Searching among crystals of space group P4/nmm for a wanted formation energy

There are 13 crystals of space group P4/nmm to choose from. The target is a formation energy of -1.0690 eV/atom, with a tolerance of 0.0900 eV/atom. The candidates are calculated one after another with PBEsol in ABINIT. Earlier calculations give the mean nearest-neighbour distance for every candidate. We collect them in the following table.

```
candidate  mean nearest-neighbour distance (Å)
TaVN                                    2.1005
LaNiBN                                  1.8802
LaAgSb2                                 3.0050
Li2TiGeO5                               1.8058
AlNiBN                                  1.6783
LaAgPb2                                 3.1338
TiAg                                    2.8245
TiAl                                    2.8091
TaNbC2                                  2.2121
TaNbN                                   2.1991
LaAl2Ag                                 2.9948
CaNiBN                                  1.8255
Li2TiSiO5                               1.7408
```

Among crystals of space group P4/nmm, a larger mean nearest-neighbour distance mostly goes with a higher formation energy. This is known from earlier results. It helps us choose the next candidate. I started with TaNbN. The calculation gives -0.8511 eV/atom. This result is too high. So the next candidate should have a smaller mean nearest-neighbour distance. I chose TaVN, with a mean nearest-neighbour distance of 2.1005 Å. It gives -1.0215 eV/atom. The result lies within the tolerance. This crystal is the answer, found after two runs.